# Screening crystals that contain tin by maximum zone-centre phonon frequency without LO shift

This search asks which of 12 crystals that contain tin has a maximum zone-centre phonon frequency without LO shift of 220.88 cm⁻¹ to within 20.00 cm⁻¹. Candidates are calculated one by one with MACE-MPA-0, using MACE. The known mean atomic mass of each candidate is given in the following table.

\begin{tabular}{lrr}
\hline
candidate & structure & mean atomic mass (u) \\
\hline
Si3Ge5Sn2 & I-4m2 & 68.48 \\
Mg2In2HgSn & Pm & 99.59 \\
MgCdSn2O4 & Imm2 & 54.77 \\
GaFe4Os2Sn & Amm2 & 99.03 \\
MgSnPb2Te4 & P2/m & 133.48 \\
PtSiSnC & P3m1 & 88.47 \\
Si3Sn13 & P3m1 & 101.72 \\
Ba2Sn2SO5 & Pmmm & 62.41 \\
HfSn3O8 & R-3 & 55.22 \\
TaAlSn2O6 & P4/mmm & 54.13 \\
Sc2CoSnO6 & P-6m2 & 36.35 \\
BaSrCaMgSn2O8 & P3m1 & 46.77 \\
\hline
\end{tabular}

For crystals that contain tin, earlier results suggest that as the mean atomic mass rises, the maximum zone-centre phonon frequency without LO shift tends to fall. That helps in choosing which candidate to try.

The first candidate is MgCdSn2O4, and its maximum zone-centre phonon frequency without LO shift comes out as 508.86 cm⁻¹.

We need a lower value, so we choose GaFe4Os2Sn with its higher mean atomic mass of 99.03 u. It gives 218.57 cm⁻¹.

The search ends here, since this crystal is the one sought.